The search varies the share of Al replaced by Ga until the mean nearest-neighbour distance of Al3InSb4 (P-43m) matches 2.6935 Å within 0.0007 Å, using r2SCAN in VASP. Runs are possible at 0, 33.3, 66.7 and 100 % only.

Starting at 100 %, the calculation gives 2.6888 Å. The first result, from a setting at the end of the range, lies below the target. The remaining settings all lie on one side, and the search picks 33.3 % from them. This run returns 2.6955 Å. A linear estimate from the last two runs puts the target near 53 %. The run at 66.7 %, the closest setting available, gives 2.6922 Å. No available setting meets the target of 2.6935 Å. It lies between the results for the neighbouring settings 33.3 % and 66.7 %, neither of which comes close enough. The nearer one, 66.7 %, gives 2.6922 Å, and linear interpolation places the target near 54 %.